Using SevenNet-l3i5 calculations in SevenNet, one crystal at a time, we look among 10 crystals that contain zinc for an elastic constant C12 of 107 GPa, within 3 GPa. For each candidate, the volume per atom has been calculated before, and we gather these values in the table below.

```
candidate	structure	volume per atom (Å³)
Zn3Bi2	Pn-3m	28.9
ZnPbTe2	R-3m	29.4
ZnSnAs2	I-42d	26.4
Mg3ZnSe4	P4/mmm	20.6
ZnCoRuSi	F-43m	12.3
Ba2ZnWO6	Fm-3m	14.1
LaMnZn2	P4/mmm	19.2
MnZnSO	P3m1	17.0
Ca3ZnO4	P4/mmm	13.2
MnZnTeO	P3m1	21.1
```

For crystals that contain zinc, earlier results indicate that volume per atom and elastic constant C12 mostly run against each other. A larger volume per atom tends to mean a smaller value of elastic constant C12, and we let this steer the search.

First we calculate MnZnTeO and obtain an elastic constant C12 of 43 GPa. That falls short, so we pick a candidate with a smaller volume per atom, namely ZnCoRuSi (12.3 Å³), which yields 186 GPa. If the last two results are joined by a straight line, the target falls at a volume per atom of about 17.2 Å³. The remaining candidate closest to this is MnZnSO, with 17.0 Å³, and we find 80 GPa. Joining the last two results by a straight line, we expect the target near a volume per atom of 15.8 Å³. The closest remaining candidate is Ba2ZnWO6, at 14.1 Å³, which yields 108 GPa. The result meets the condition, so this is the crystal sought, found after four runs.